Which of 10 crystals that contain molybdenum has a volume per atom of 14.679 Å³, within 0.500 Å³? To find out, the volume per atom is calculated with PBEsol in the unnamed plane-wave code for one candidate at a time. The known values of the mean atomic mass for all candidates are collected in the table below.

| candidate | structure | mean atomic mass (u) |
|---|---|---|
| TiTa2Mo3 | P4/mmm | 116.27 |
| ZrMo | CsCl type | 93.59 |
| MoPb2 | P6_222 | 170.12 |
| AlMoO4 | Cmmm | 31.15 |
| CsLiMoO4 | F-43m | 42.83 |
| W2MoC3 | P-6m2 | 83.28 |
| ZnMoN2 | P-6m2 | 47.34 |
| VMoSi2C4 | P3m1 | 31.39 |
| Mo6Si2Ge | P-62m | 78.28 |
| NbMoN2 | P-6m2 | 54.22 |

We know from earlier results that, within crystals that contain molybdenum, a higher mean atomic mass usually comes with a larger volume per atom, and we let this guide the choice. The first candidate is ZnMoN2. Its volume per atom is 9.842 Å³. Too low. Following the rule of thumb, we move to a higher mean atomic mass and calculate ZrMo (93.59 u), which gives 17.956 Å³. A linear estimate based on the last two points places the target at a mean atomic mass of roughly 74.91 u. We therefore calculate Mo6Si2Ge, whose mean atomic mass of 78.28 u is closest, and obtain 14.588 Å³. This crystal therefore meets the target of 14.679 Å³ within the tolerance, and the search ends after three runs.